# Identifying a crystal with the target volume per atom among crystals that contain oxygen

We search 11 crystals that contain oxygen for a volume per atom of 17.069 Å³, within 0.300 Å³, with one optB88-vdW calculation in SIESTA 5.4.2 per candidate.

Each candidate's mean atomic mass, already known, is listed in the table.

```
candidate                  mean atomic mass (u)
BaSrZr2O6 (P4/mmm)                         50.3
ZrHfO4 (C2/m)                              55.6
SrSnO3 (cubic perovskite)                  50.9
Ta2O5 (Pmmn)                               63.1
ZrHf3O8 (C2/m)                             62.9
ZrO2 (fluorite)                            41.1
TiZn2GeO6 (R3)                             34.7
Bi2SO2 (R-3m)                              96.4
GeC3O8 (C2)                                19.7
GePbCO (P3m1)                              77.0
PbO (rock salt)                           111.6
```

Among crystals that contain oxygen, a higher mean atomic mass has mostly gone with a larger volume per atom in earlier results. The choice is guided by this.

We start with ZrHf3O8, whose volume per atom comes out as 12.781 Å³.

A higher mean atomic mass should raise the result, so Bi2SO2 (96.4 u) is calculated next, giving 19.739 Å³.

A linear estimate from the last two results places the target at a mean atomic mass of about 83.5 u. The closest remaining candidate is GePbCO, at 77.0 u, which gives 17.039 Å³.

This is within tolerance: GePbCO gives 17.039 Å³, found in three runs.